This search uses MACE-MPA-0 in MACE to find the strain along [010] under uniaxial stress at which TiVWGe6 (P2) reaches a mean nearest-neighbour distance of 2.67 Å within 0.01 Å. Runs were not possible at arbitrary settings. We could use -2.4, -1.2, 0, +1.2 and +2.4 % and no others.

A first run at 0 % returns 2.63 Å. The result so far is too low. Since stretching a crystal usually moves its atoms apart, the next setting should lie on the side that corrects this, so we ran +1.2 %, which gave 2.65 Å. Assuming the result changes linearly through the last two runs, the target lies at about +2.4 %. Using the nearest possible setting, +2.4 %, we obtain 2.67 Å. The value is within the tolerance, which completes the search after three runs.